Using GPAW 26.7.0 with PBE+D3(BJ), we looked for the pressure at which MoAsI (Pnma) attains a volume per atom of 21.5 Å³, accepting results within 0.1 Å³. Runs are available at 0, 2, 4 and 6 GPa and at no other settings.

The first run, at 0 GPa, gives 22.3 Å³. The value so far is too high. Since pressure lowers the volume per atom, the next run moved to 4 GPa, which gave 21.0 Å³.

Following a straight line through the two most recent runs, we expect the target around 2.5 GPa. At 2 GPa, the nearest available setting, we obtain 21.5 Å³. This meets the target of 21.5 Å³ within the tolerance, which concludes the search.